## How the electron mean free path at 300 K of LiAl (Fd-3m) depends on pressure: status of the search

This part concerns LiAl (Fd-3m). Using r2SCAN calculations in the unnamed code, I search for the pressure at which its electron mean free path at 300 K is 17.7 nm, give or take 0.2 nm. I have set up calculations at 0, 5, 10 and 15 GPa only. Settings between these values are not possible.

I started at 0 GPa, which gives 15.6 nm. First run: extreme setting, value too low. Remaining settings lie on one side. Run at 10 GPa gives 19.1 nm. A straight line through the last two runs reaches the target at about 6.0 GPa. The nearest available setting is 5 GPa, which gives 17.6 nm. Since this is within the tolerance, no further runs were needed.